**Determining the biaxial strain in the (0001) plane needed for a given mean nearest-neighbour distance of ZnBeS2 (P3m1)**

In this example we ask at which biaxial strain in the (0001) plane the mean nearest-neighbour distance of ZnBeS2 (P3m1) reaches 2.190 Å, within 0.002 Å. We answer the question with calculations using PBE in GPAW. Only the settings -3, -1.5, 0, +1.5 and +3 % are available for the calculations.

A first calculation is made at 0 %. The result is 2.179 Å. Our result is too low, and we use what is known to decide the next step. As stretching a crystal usually moves its atoms apart, the appropriate setting is +1.5 %. With it we obtain 2.190 Å. This lies within the tolerance, and we stop the search at this point.